**Reaching a chosen Fermi velocity in ZrVN2 (R-3m) by adjusting the pressure**

The target is a Fermi velocity of 4.364 ×10⁵ m/s (within 0.010 ×10⁵ m/s) for ZrVN2 (R-3m). Calculations with r2SCAN in VASP 6.6.1 locate the required pressure. The accessible settings are limited to 0, 2, 4, 6 and 8 GPa.

A first calculation at 0 GPa returns 4.255 ×10⁵ m/s. Starting from the outermost setting produced a result that was too low. This leaves one side of the range, and 2 GPa is tried next, giving 4.308 ×10⁵ m/s.

Linear estimation from the last two points suggests about 4.1 GPa, so 4 GPa is run next, yielding 4.361 ×10⁵ m/s. The result agrees with the target of 4.364 ×10⁵ m/s within the tolerance, and the search is complete.